On the strain along [010] under uniaxial stress required for a prescribed uniaxial stress of Cu4GeSnTe6 (Cm)

We determine the strain along [010] under uniaxial stress at which the uniaxial stress of Cu4GeSnTe6 (Cm) reaches 0.62 GPa to within 0.07 GPa, using PBEsol calculations performed with VASP 6.6.1. In the present work, only the settings -1, -0.5, +0.5 and +1 % were accessible to calculation.

The first run, at -0.5 %, gives -0.35 GPa.

The current value is too low. As more stretching needs more tensile stress, the appropriate next setting is +0.5 %, for which the calculation returned 0.32 GPa.

The straight line through the preceding two runs meets the target at roughly +0.95 %. At the nearest available setting, +1 %, the result is 0.65 GPa.

With this result inside the tolerance, the search is complete after three runs in total.